At which biaxial strain in the (110) plane does the volume per atom of Ba2SrCaTi4O12 (I4/mmm) reach 12.43 Å³, within 0.03 Å³? Calculations with r2SCAN+rVV10 in the unnamed plane-wave code are used to find it. Runs are possible at -2, -1, 0, +1 and +2 % only.

A first calculation at -2 % yields 11.80 Å³. The current value is too low. Since stretching a crystal usually gives it more volume, the next run uses 0 %, which gives 12.11 Å³. From the last two runs, a linear estimate gives roughly +2.1 %. The closest setting that can be used is +2 %. It yields 12.43 Å³. This is within the tolerance, and the search ends after three runs.